We want the biaxial strain in the (001) plane that brings the maximum zone-centre phonon frequency without LO shift of Ba2HfTiO6 (Pmm2) to 740.91 cm⁻¹, to within 6.00 cm⁻¹. Calculations with PBEsol in the unnamed code are used to find it. Only the settings -2, -1, 0, +1 and +2 % can be used for runs.

The search begins with a run at 0 %, which gives 711.99 cm⁻¹. This is below the target, and one run does not show which way to go, so a second run is made at −2 %. It gives 774.11 cm⁻¹. From a straight line through the last two points, the target should lie near −0.9 %. The nearest setting we can use is −1 %, and it gives 743.59 cm⁻¹. That is close enough to 740.91 cm⁻¹ to fall within the tolerance, and the search stops after three runs.